This section seeks the biaxial strain in its plane that brings the mean nearest-neighbour distance of Ti3Se5S (single layer) to 2.498 Å, within 0.001 Å. The calculations are done with PET-MAD-S 1.6 in UPET 0.3.1. Within this work, runs are possible at 0, +0.5, +1 and +1.5 % and at no other settings.

First, +1.5 % is tried, giving 2.506 Å. It is known that stretching a crystal usually moves its atoms apart. With the present value too high, the next run therefore uses +1 %, which yields 2.502 Å.

From a straight line through the last two points, about +0.50 % should reach the target. Running at the nearest setting, +0.5 %, gives 2.498 Å. Since this result is close enough to the target of 2.498 Å, the search ends.